### Finding the share of In replaced by Al that gives GaIn3O6 (R3) a set volume per atom

At which share of In replaced by Al does the volume per atom of GaIn3O6 (R3) come to 11.8 Å³? We accept results within 0.2 Å³. The calculations use PBEsol in VASP. The runs are limited to 0, 33.3, 66.7 and 100 %.

We begin with a run at 66.7 %. It gives 9.7 Å³. The result is too low. One run is not enough to show the direction. So we also run at 0 %, which gives 11.9 Å³. So the target of 11.8 Å³ is met within the tolerance. It took two runs. To reach exactly 11.8 Å³, interpolation between the runs suggests a setting of about 3.0 %.